**The minimum direct gap of crystals that contain fluorine: picking a crystal that meets a target**

Our goal is a crystal with a minimum direct gap of 5.45 eV, allowing 0.30 eV either way. There are 8 crystals that contain fluorine to choose from, and each calculation, done with HSE06 in the unnamed code, covers one of them.

For each candidate, the volume per atom is known from earlier calculations and is shown in the table.

```
candidate  structure  volume per atom (Å³)
CaF2        fluorite                  13.6
MgZrF6           R-3                  15.9
MgHfF6           R-3                  15.9
Sr2NF          Fd-3m                  18.9
BaMgF4        Cmc2_1                  14.8
SrNiF6          R-3m                  12.4
InPF6            R-3                  16.0
BaAgSeF       P4/nmm                  22.6
```

For crystals that contain fluorine, earlier results show the volume per atom and the minimum direct gap mostly moving in opposite directions, so a larger volume per atom suggests a smaller minimum direct gap. That guides our choice.

1. We start with MgZrF6, which gives 9.22 eV.
2. That's above the target. Next is Sr2NF, whose volume per atom is larger at 18.9 Å³, and it gives 2.49 eV.
3. Since the result is too low, InPF6 comes next. Its volume per atom of 16.0 Å³ is smaller. The calculation gives 6.10 eV.

The search ends without finding a suitable crystal. By our rule and the values computed so far, the volume per atom should lie between 16.0 Å³ and 18.9 Å³, yet none of the remaining candidates falls there. The closest result was for InPF6, which gave 6.10 eV.